The aim is to find the strain along [001] under uniaxial stress at which the mean nearest-neighbour distance of SiC (zinc blende) reaches 1.8704 Å, within 0.0007 Å. This is determined by calculations with LDA in Quantum ESPRESSO. No settings other than -2.4, -1.2, 0, +1.2 and +2.4 % are accessible to calculation.

A first calculation at 0 % gives a value of 1.8740 Å. At this stage the result was too high. It is known that stretching a crystal usually moves its atoms apart. Accordingly, the search moved to −1.2 %, where the calculated value was 1.8706 Å. As this is within the tolerance of the target value, no further runs were made. The search required two runs.